Aim: among 12 crystals of three elements, find one with a volume per atom of 10.9 Å³, within 0.6 Å³. Candidates are calculated one by one with PBEsol in SIESTA. Known mean atomic mass of the candidates:

<table>
<tr><th>candidate</th><th>structure</th><th>mean atomic mass (u)</th></tr>
<tr><td>BaSrH4</td><td>P4/mmm</td><td>38.16</td></tr>
<tr><td>Hf3WO8</td><td>P1</td><td>70.61</td></tr>
<tr><td>Tl3AsS3</td><td>R3m</td><td>112.03</td></tr>
<tr><td>TiTaAl10</td><td>R-3</td><td>41.55</td></tr>
<tr><td>Al3Ga2N5</td><td>R3m</td><td>29.04</td></tr>
<tr><td>LiFeS2</td><td>P-3m1</td><td>31.73</td></tr>
<tr><td>TaMnO4</td><td>C2/m</td><td>49.98</td></tr>
<tr><td>MgMoN2</td><td>P6_3/mmc</td><td>37.07</td></tr>
<tr><td>K2PdF4</td><td>P4/mmm</td><td>37.23</td></tr>
<tr><td>GeSn8C</td><td>Imm2</td><td>103.43</td></tr>
<tr><td>BaZrO3</td><td>I4/mcm</td><td>55.31</td></tr>
<tr><td>ZrHfIn2</td><td>Pmc2_1</td><td>124.84</td></tr>
</table>

Among crystals of three elements, those whose mean atomic mass is higher have mostly shown a larger volume per atom in earlier results. The search uses this as a guide.

1. First up is TaMnO4, at 12.6 Å³.
2. The result is too high. Next comes TiTaAl10, whose mean atomic mass is lower (41.55 u). It gives 16.0 Å³.
3. The result for TiTaAl10 moved away from the target, against the rule of thumb, so mean atomic mass is not all that counts. The search goes on. To come down, the next choice is Al3Ga2N5, whose mean atomic mass of 29.04 u is lower. It gives 10.9 Å³.

This crystal fits the target, so the search stops here.